Target elastic constant C11 in crystals with the Heusler structure that contain tungsten: candidate search

Target: an elastic constant C11 of 328 GPa, within 7 GPa, among 12 crystals with the Heusler structure that contain tungsten. Candidates are calculated one at a time with PBEsol in Quantum ESPRESSO.

Earlier calculations give the following values of formation energy for the candidates.

| candidate | formation energy (eV/atom) |
|---|---|
| IrWGe2 | 0.11 |
| RuWSi2 | -0.23 |
| PtWGe2 | 0.10 |
| TaV2W | -0.02 |
| V2ReW | -0.25 |
| RuWGe2 | 0.13 |
| NbV2W | -0.01 |
| NbWMo2 | -0.11 |
| V2WMo | -0.10 |
| V2RuW | -0.20 |
| RuWMo2 | 0.20 |
| TiV2W | -0.01 |

For crystals with the Heusler structure that contain tungsten, earlier results indicate that elastic constants C11 mostly fall as formation energies rise. Candidates are chosen accordingly.

The first candidate is V2RuW, with an elastic constant C11 of 498 GPa. Too high. Next is RuWGe2, with the higher formation energy of 0.13 eV/atom, giving 335 GPa. With a target of 328 GPa, this crystal meets the criterion, and no further crystals are needed.